### TaNbCN (R3m): density as controlled by biaxial strain in the (11-20) plane

Using LDA in VASP, the biaxial strain in the (11-20) plane was adjusted from run to run to bring the density of TaNbCN (R3m) to 11.662 g/cm³, within 0.030 g/cm³. The available settings are limited to -1.5, 0, +1.5 and +3 %.

A first calculation at +1.5 % returns 11.420 g/cm³. The value so far is too low. Since stretching a crystal usually lowers its density, the next run used 0 %, which gave 11.654 g/cm³. At 0 %, with 11.654 g/cm³, the target of 11.662 g/cm³ is met. The search took two runs.